Here is how I found the pressure at which LaAlO3 (cubic perovskite) has a lattice parameter a of 3.7545 Å, to within 0.0030 Å. All runs were done with PET-OMAD-S in UPET 0.3.1. Bear in mind that the calculations can be set up at 0, 3, 6, 9 and 12 GPa and at no other settings.

I started at 3 GPa and got 3.7732 Å. Since the value was too high and pressure usually shortens the lattice parameters, the sensible next step was 6 GPa. It gave 3.7556 Å. Since this lies within the tolerance, the search was complete after two runs.